# Share of Al replaced by Ga needed to reach a target band gap in AlN (rock salt)

The task is to find the share of Al replaced by Ga at which AlN (rock salt) has a band gap of 3.5 eV, to within 0.5 eV. The calculations use PBEsol in Quantum ESPRESSO. For this question, results exist at 0, 25, 50, 75 and 100 % only.

The first run, at 100 %, gives 0.5 eV. Run one used an extreme setting and fell short of the target. With only one direction left to try, 75 % came next and gave 0.8 eV. Since the last step helped but fell short, we move further, to 50 %, where the value is 1.0 eV. The direction was right but the step too short. A run further on, at 0 %, gives 4.4 eV. The target lies between the results at 0 % and 50 %, so the next run is at 25 %, between the two. It gives 1.8 eV. The target of 3.5 eV lies between the results for 0 % and 25 %, which are neighbouring settings, but neither result is within the tolerance. The closer of the two is 0 %, at 4.4 eV. A straight line between the two results reaches the target at about 9 %.